## Finding a crystal with a chosen ionisation energy among films that contain indium

Aim: a crystal among 15 films that contain indium with an ionisation energy of 4.59 eV, within 0.05 eV. Method: LDA in CP2K 2026.2, one candidate at a time. Before these calculations, I had relaxed the crystal structures with r2SCAN.

Before starting, I collect the known band gap of each candidate from earlier calculations in a table.

```
candidate,crystal structure,film,band gap (eV)
Al2In3As5(11-20),R3m,8.4 Å,1.14
ScAl2InN4(11-20),P3m1,6.6 Å,1.58
Al2In2BP5(010),Cm,3.8 Å,1.77
AlGaInAs3(10-10),P6_3mc,7.1 Å,0.93
In5Sb2As3(100),I-4m2,6.7 Å,0.16
InAgSe2(11-20),P3m1,4.3 Å,1.68
GaIn2Sb3(010),Imm2,13.5 Å,0.25
Al2Ga3InSb6(010),Cm,19.7 Å,0.42
In3P2N(11-20),P3m1,7.9 Å,0.67
AlInBSb3(010),Cm,4.2 Å,1.20
Sc4InN5(010),Immm,4.5 Å,0.95
Ga3In2SbAs4(100),I-4m2,8.4 Å,0.48
In5Sb3P2(100),Imm2,8.9 Å,0.89
InBP2(11-20),P3m1,3.6 Å,0.84
In5AsP3N(010),Imm2,8.2 Å,0.26
```

In earlier results for films that contain indium, the ones with a larger band gap have mostly shown a higher ionisation energy. This guides which candidate I try next. My first calculation is for AlGaInAs3(10-10). It gives 5.00 eV. Too high. The next candidate has a smaller band gap: Ga3In2SbAs4(100) (0.48 eV). The result is 4.57 eV. This crystal is the one I was looking for, so the search ends here.